At which strain along [001] under uniaxial stress does AlGaIn2Sb2As2 (Cm) reach a mean nearest-neighbour distance of 2.5609 Å, within 0.0007 Å? PET-OMat-S+D3(BJ) calculations in UPET answer this. The search is restricted to the settings -1.6, -0.8, 0, +0.8 and +1.6 %.

A first run at +1.6 % yields 2.5719 Å.

The value is too high. Since stretching a crystal usually moves its atoms apart, the next setting is 0 %, which gives 2.5648 Å.

The last two runs, joined by a straight line, point to about −0.88 %. At −0.8 %, the closest available, the result is 2.5613 Å.

This is within the tolerance of the target, so the search ends.